**Tuning the in-plane stress of LaVO3 (Pnma) by biaxial strain in the (001) plane**

Calculations with PBE in VASP are used to find the biaxial strain in the (001) plane at which LaVO3 (Pnma) attains an in-plane stress of 2.136 GPa, to within 0.200 GPa. Runs can be carried out at -1, -0.5, +0.5 and +1 %, and at no other setting.

Starting at -1 %, the calculation returns -2.401 GPa. The value obtained so far is too low. Since more stretching needs more tensile stress, the next run uses +0.5 %, which gives 1.148 GPa. Following a straight line through the two latest results leads to about +0.92 %. The nearest setting, +1 %, produces 2.272 GPa. With the result inside the tolerance, the search is complete after three runs.